Searching among crystals of space group Imm2 for a target effective electron mass

Out of 10 crystals of space group Imm2, I looked for one with an effective electron mass of 0.20 mₑ, within 0.04 mₑ. Each candidate was calculated in turn using PBE in VASP 6.6.1.

The following table shows the band gap of each candidate, which was obtained in earlier calculations.

| candidate | band gap (eV) |
|---|---|
| ZrSiO4 | 4.875 |
| CaHfAl2O6 | 4.179 |
| SrHfAl2O6 | 4.032 |
| ZnCd2TeS2 | 0.477 |
| BaHfAl2O6 | 3.896 |
| Al6GaSbAs6 | 0.961 |
| Mg2ZnCdO4 | 0.657 |
| ScPb2SbO6 | 2.802 |
| Al5SbAs3P | 1.102 |
| HfGeSn2O8 | 1.464 |

Among crystals of space group Imm2, previous results show that the effective electron mass is mostly larger where the band gap is larger, so the choice was guided by the band gap.

For the first candidate, ZrSiO4, the effective electron mass is 0.68 mₑ. The value is above the target, so the next candidate has a smaller band gap. This is BaHfAl2O6 (3.896 eV), which gives 1.58 mₑ. The result for BaHfAl2O6 moved away from the target, against the rule of thumb, so the band gap is clearly not all that matters. The search continues below. Since the result is too high, I moved to ZnCd2TeS2, whose band gap is smaller at 0.477 eV, and this gives 0.09 mₑ. The last two results give a linear estimate of about 0.729 eV for the band gap. Among those left, Mg2ZnCdO4 comes nearest at 0.657 eV, and its result is 0.22 mₑ. As this falls within the tolerance, this crystal is the one sought, and no further crystals were examined.